Our aim is to find the biaxial strain in the (111) plane at which SiC (zinc blende) has a volume per atom of 9.95 Å³, within 0.02 Å³. To this end we carry out a series of Tersoff calculations in LAMMPS. In answering this, we are restricted to the settings at which a run can be made, namely 0, +1, +2 and +3 %.

Our first run is made at 0 % and returns 9.80 Å³. To correct a value that is too low, we use the fact that stretching a crystal usually gives it more volume. It points to +2 % as the next setting, for which we find 10.12 Å³.

A straight line through the last two runs reaches the target at about +0.9 %. The nearest available setting is +1 %, which gives 9.96 Å³. That falls within the tolerance, so no further runs are needed, and the search is complete after three runs.

It is helpful to see the whole sequence at once, so the table below gives each run described above in the order in which it was carried out.

```
strain (%)	volume per atom (Å³)
0	9.80
2	10.12
1	9.96
```